Task: find the pressure at which SnTeSe (P6_3mc) has a mean nearest-neighbour distance of 2.8978 Å, give or take 0.0009 Å. Each run uses LDA in VASP 6.6.1. The available settings are 0, 0.5, 1 and 1.5 GPa. No others can be run.

Run one, at 0 GPa, returns 2.9040 Å. So far the value is too high. Since pressure usually brings the atoms closer together, the search moves to 1 GPa. The result is 2.8912 Å.

A linear estimate from the last two points puts the target near 0.48 GPa. We run at 0.5 GPa, the closest setting on offer, and get 2.8975 Å. The target is met, so the search finishes.